The task is to find a crystal with a mean nearest-neighbour distance of 2.585 Å, within 0.007 Å, among 8 crystals of space group P3m1 that contain sulfur. Each candidate is calculated separately with PET-OMat-S+D3(BJ) in UPET. The candidates and their known mean atomic masses appear in the table.

| candidate | mean atomic mass (u) |
|---|---|
| Mg3TeSeS | 51.9 |
| Mg3CdS4 | 39.2 |
| GeSnSe3S | 76.7 |
| ZrHfSn3Se5S5 | 78.7 |
| TaMo3Se3S5 | 72.2 |
| GeSn4Se5S5 | 73.5 |
| Cd3TeS2 | 88.2 |
| Ga3InSe3S | 74.1 |

For crystals of space group P3m1 that contain sulfur, previous results link the two properties. A higher mean atomic mass usually comes with a larger mean nearest-neighbour distance. This guides the choice.

1. We begin with Ga3InSe3S, which gives 2.489 Å.
2. The result falls short of the target. We therefore turn to Cd3TeS2, whose mean atomic mass of 88.2 u is higher. Its value is 2.582 Å.

This value is close enough to the target of 2.585 Å. The search among the crystals ends here.